Target: a minimum direct gap of 3.27 eV ± 0.01 eV for YCuO2 (R-3m), by adjusting the biaxial strain in the (0001) plane. Calculations: LDA+U, Quantum ESPRESSO 7.5. All calculations start from structures relaxed with PBEsol. Runs are restricted to 0, +0.8, +1.6 and +2.4 %, and no other settings can be requested.

A first run at 0 % yields 3.36 eV. +0.8 % is tried next and gives 3.34 eV. It was the only direction left, because the first run used an extreme setting and its value was too high.

Not far enough yet. Going further, to +1.6 %, gives 3.31 eV. A straight line through the two latest runs hits the target near +2.67 %, so the next run is at +2.4 %. It gives 3.27 eV. This matches the target of 3.27 eV within tolerance. The search stops after four runs.